We want to know the strain along [1-100] under uniaxial stress for which the uniaxial stress of NiAuO2 (P6_3/mmc) comes to -2.2 GPa within 0.4 GPa. Calculations with PBEsol, carried out in VASP 6.6.1, will tell us. The calculations in this exercise can only be run at the following settings: -3, -1.5, +1.5 and +3 %.

A first run at +3 % gives a value of 3.6 GPa. Since the value is too high and more stretching needs more tensile stress, there is no need to test settings on the other side. The next run, at -1.5 %, produces -2.0 GPa. Since the value now falls within the tolerance, no further runs are needed, and the search finishes after two runs.